The aim is to find the pressure that brings the lattice parameter b of AlB3N4 (Imm2) to 12.7753 Å, within 0.0500 Å. Each run is an r2SCAN+D3(BJ) calculation in the unnamed code. For reference, the available settings are 0, 1, 2 and 4 GPa, and no others.

The first run, at 0 GPa, gives 13.4386 Å. It is known that pressure usually shortens the lattice parameters. With the current value too high, the next setting to try is 2 GPa, which yields 12.7844 Å. That is close enough to the target of 12.7753 Å, and the search stops here.